For TaNbWC3 (P3m1), the biaxial strain in the (0001) plane was sought at which the calculated volume per atom equals 11.00 Å³ within 0.01 Å³. All runs used PET-OMat-S in UPET 0.3.1. Only the settings -1.5, -1, -0.5 and 0 % were accessible in the calculations.

A value of 11.05 Å³ is obtained in the first run, at 0 %. Because stretching a crystal usually gives it more volume, a result that is too high points to -0.5 % as the next setting. That run gives 11.00 Å³. The result meets the target of 11.00 Å³ within the tolerance, which ends the search.